### Target volume per atom for Al2GaInO6 (R3): search over biaxial strain in the (0001) plane

The search looks for the biaxial strain in the (0001) plane that brings the volume per atom of Al2GaInO6 (R3) to 9.246 Å³ within 0.020 Å³, using PBEsol calculations in VASP. Each run must use one of the following settings: -3.6, -2.4, -1.2 and 0 %.

A first run at 0 % yields 9.710 Å³. With the value too high, the search moves toward -2.4 % because stretching a crystal usually gives it more volume. That run gives 9.404 Å³.

The last two runs give a linear estimate of about -3.6 %, so the next run is at -3.6 %, the nearest available setting. It gives 9.255 Å³. That is close enough to 9.246 Å³, and no further runs are made.